## Reaching a target lattice parameter c in Si5Ge3Sn2C4 (R3m) by adjusting the pressure

This section asks what pressure brings the lattice parameter c of Si5Ge3Sn2C4 (R3m) to 77.78 Å. A tolerance of 0.06 Å applies, and the calculations use rev-vdW-DF2 in VASP. Calculations are available only at 0, 0.5, 1 and 1.5 GPa.

At 0 GPa, the first calculation gives 78.54 Å. The value so far is too high. It is known that pressure usually shortens the lattice parameters. The next run therefore uses 0.5 GPa, which gives 78.12 Å. A linear estimate from the last two results points to about 0.90 GPa. The closest setting that can be used is 1 GPa. It yields 77.74 Å. This result is within the tolerance. No further run is needed.

For reference, the runs are listed below. The order follows the sequence of the calculations.

| pressure (GPa) | c (Å) |
|---|---|
| 0 | 78.54 |
| 0.5 | 78.12 |
| 1 | 77.74 |